Biaxial strain in its plane as a control parameter for the mean nearest-neighbour distance of GaIn5Te4Se2 (single layer)

The aim here is to find the biaxial strain in its plane at which the mean nearest-neighbour distance of GaIn5Te4Se2 (single layer) equals 2.7183 Å to within 0.0010 Å. The calculations use PET-MAD-S 1.6 as implemented in UPET. Calculations are available only at 0, +1, +2 and +3 %.

Beginning at 0 %, the calculation returns 2.6951 Å. So far the value is too low. It is known that stretching a crystal usually moves its atoms apart. The next run accordingly used +2 % and obtained 2.7108 Å. From a linear estimate through the last two points, the target lies at about +3.0 %. The next run therefore uses +3 % and gives 2.7185 Å. With this result inside the tolerance, the search is complete.